Of 8 crystals of three elements, one is sought whose effective hole mass comes to 2.054 mₑ, within 0.070 mₑ. Each candidate is calculated in turn with PBE+D3 in GPAW. The crystal structures were relaxed with r2SCAN beforehand. The minimum direct gap of each candidate is known from earlier calculations and is listed below.

| candidate | structure | minimum direct gap (eV) |
|---|---|---|
| AlPO4 | I-4 | 5.89 |
| MgCd5S6 | Cm | 1.42 |
| LiAuCl2 | R-3m | 1.42 |
| Cd5HgS6 | Cm | 0.80 |
| Al3SbAs2 | P3m1 | 0.64 |
| ZnCd5S6 | Cm | 1.20 |
| GaAlSb2 | Pmc2_1 | 0.52 |
| LiAgCl2 | R-3m | 2.89 |

Among crystals of three elements, a larger minimum direct gap has mostly gone with a larger effective hole mass in earlier results, and the search uses this as a guide.

The first candidate is Cd5HgS6, with an effective hole mass of 0.240 mₑ.

Since the value lies below the target, LiAgCl2 is chosen next for its larger minimum direct gap of 2.89 eV. It yields 1.022 mₑ.

A straight line through the last two results puts the target at a minimum direct gap of about 5.65 eV. Of the crystals left, AlPO4 comes nearest (5.89 eV) and gives 4.094 mₑ.

After three runs, no crystal has been found. The results and the guiding rule place the minimum direct gap of the wanted crystal between 2.89 eV and 5.89 eV. None of the remaining candidates has a minimum direct gap in this interval. The nearest value, 1.022 mₑ, belongs to LiAgCl2.